Finding the strain along [11-20] under uniaxial stress that gives BN (P-6m2) a target transverse strain

The transverse strain of BN (P-6m2) depends on the strain along [11-20] under uniaxial stress, and the task is to find the setting at which it equals −0.171 % within 0.030 %. All calculations use rev-vdW-DF2 in VASP. It should be kept in mind that the runs are restricted to the settings -3, -1.5, +1.5 and +3 %.

At −3 %, the first run gives a value of 0.292 %. So far the value is too high. Since a crystal that is stretched in one direction usually shrinks across it, the next setting should lie on the side that corrects this, and −1.5 % was chosen. It gave 0.156 %. A straight line through the last two results reaches the target at about +2.1 %. The nearest available setting is +1.5 %, which gives −0.156 %. This result lies close enough to the target, so no further runs are needed.